Search among crystals of three elements for a set elastic constant C13

There are 11 crystals of three elements. We need one with an elastic constant C13 of 43 GPa within 6 GPa. Each candidate is run separately with MACE-MPA-0 in MACE. From earlier calculations, the mean nearest-neighbour distance of every candidate is known. It is listed below.

| candidate | structure | mean nearest-neighbour distance (Å) |
|---|---|---|
| MnFe4Co3 | P4/mmm | 2.4672 |
| Zr2CO | R-3m | 2.3056 |
| NbSiO4 | I4_1md | 1.8135 |
| Mg2PbS3 | P-3m1 | 2.6981 |
| FeCoPt | P3m1 | 2.5310 |
| TaNb3C3 | R3m | 2.1996 |
| SrMnIn2 | I4/mmm | 3.0939 |
| ZrPb2O6 | P-3m1 | 2.2722 |
| Zn2AsBr | R-3m | 2.6712 |
| Mg4MnO5 | R-3m | 2.1523 |
| B5P4N | R3m | 1.8393 |

For crystals of three elements, earlier results show a trend: those with a larger mean nearest-neighbour distance mostly have a lower elastic constant C13. The search uses this. MnFe4Co3 is calculated first and gives 138 GPa. The result is above target. We move to a larger mean nearest-neighbour distance and pick SrMnIn2 (3.0939 Å). Result: 26 GPa. Too low, so we look for a smaller mean nearest-neighbour distance. Mg2PbS3 has 2.6981 Å. It gives 41 GPa. The target was 43 GPa. This crystal meets it, so the search stops.